**Finding the share of Si replaced by Ge at which Si (Ia-3) reaches a target density of states near the Fermi level**

The question here is at which share of Si replaced by Ge the density of states near the Fermi level of Si (Ia-3) reaches 0.135 states/eV per atom, within 0.004 states/eV per atom. Calculations with PBE in VASP are used to answer it. Only the settings 25, 50, 75 and 100 % were available for the runs.

The first run, at 75 %, gives 0.183 states/eV per atom. Since the value is too high and one run alone cannot show the direction, a second run follows at 50 %, giving 0.150 states/eV per atom.

Moving on in the same direction, the next run is at 25 % and gives 0.132 states/eV per atom. With this value inside the tolerance, the search is complete after three runs.